Calculations with PBE in VASP serve to locate the thickness of a film with (11-20) faces at which Ru (hcp) reaches a mean nearest-neighbour distance of 2.62 Å, within 0.01 Å. Runs are possible at 5.4, 6.8, 8.2 and 9.5 Å only, so the answer has to be one of these settings.

The first run, at 8.2 Å, gives 2.60 Å. A second run at 6.8 Å is needed, because the value is too low and one point alone does not show the direction. It gives 2.58 Å. That step was in the wrong direction. On the other side, at 9.5 Å, the result is 2.62 Å. This is within the tolerance, and the search ends after three runs.